The biaxial strain in the (100) plane is sought at which LaPd2Sb2 (P4/nmm) has a density of 8.636 g/cm³, with a tolerance of 0.006 g/cm³. Calculations with r2SCAN in VASP decide the question. The set of permitted settings is restricted to -1, -0.5, 0, +0.5 and +1 %.

The search begins at 0 %, where the value obtained is 8.606 g/cm³.
Present result: too low. Relevant relation: stretching a crystal usually lowers its density. Next setting: −1 %. Result at −1 %: 8.675 g/cm³.
A straight line through the last two runs reaches the target at about −0.43 %. The nearest available setting is −0.5 %, which gives 8.639 g/cm³.
The result lies within the tolerance, so the search ends here.